# The density of states near the Fermi level of MoC (WC type) as a function of thickness of a film with (11-20) faces

For MoC (WC type), the density of states near the Fermi level depends on the thickness of a film with (11-20) faces. We look for the setting that gives 0.562 states/eV per atom, within 0.006 states/eV per atom, using PBEsol in VASP. The choice is restricted. Runs are possible at 5.8, 7.2, 8.7 and 10.1 Å, and not at values in between.

Our first run is at 10.1 Å. It yields 0.436 states/eV per atom. The opening run, at one extreme of the settings, fell short of the target. Because of this, only settings on one side are left. We try 8.7 Å next and obtain 0.453 states/eV per atom. That step brought us closer but did not reach the target. We go on to 7.2 Å and obtain 0.454 states/eV per atom. The last step went the right way but not far enough. The next run goes further, to 5.8 Å, and gives 0.564 states/eV per atom. We are now within the tolerance, and the search is complete.